A target minimum direct gap among films that contain indium

Which of 8 films that contain indium reaches a minimum direct gap of 0.738 eV, within 0.050 eV, is settled by calculation. With PBEsol in the unnamed plane-wave code, the candidates are treated one at a time.

The following table gives, for each candidate, the mean nearest-neighbour distance obtained in earlier calculations.

| candidate | crystal structure | film | mean nearest-neighbour distance (Å) |
|---|---|---|---|
| In20As3P15N2(11-20) | – | 10 Å, N at the surface | 2.465 |
| La2ScInO6(010) | P2_1/c | 11.3 Å | 2.137 |
| Ga2In2AsN3(11-20) | R3m | 3.5 Å | 1.968 |
| In20Sb2As3P15(11-20) | – | 10 Å, Sb at the surface | 2.544 |
| Ga4InP5(11-20) | R3m | 3.9 Å | 2.308 |
| AlInSbAs(11-20) | P3m1 | 17.3 Å | 2.546 |
| In4AsP3(11-20) | – | 10 Å, As at the surface | 2.540 |
| Li2InSbSe4(100) | I-4m2 | 5.6 Å | 2.624 |

For films that contain indium, previous results indicate that the mean nearest-neighbour distance and the minimum direct gap tend to move in opposite directions, those with a larger mean nearest-neighbour distance mostly having a smaller minimum direct gap. We use this to pick candidates.

The search starts with Ga2In2AsN3(11-20). Its minimum direct gap is 1.745 eV. The result lies above the target. We therefore turn to a crystal with a larger mean nearest-neighbour distance, namely Ga4InP5(11-20) (2.308 Å), and obtain 1.954 eV. Contrary to the rule of thumb, Ga4InP5(11-20) lies further from the target. Evidently the mean nearest-neighbour distance is not the whole story, and we continue. Since the value is too high, the next candidate is Li2InSbSe4(100), with a larger mean nearest-neighbour distance of 2.624 Å. Its result is 0.741 eV. The result meets the target of 0.738 eV within the tolerance, and this crystal is the one sought.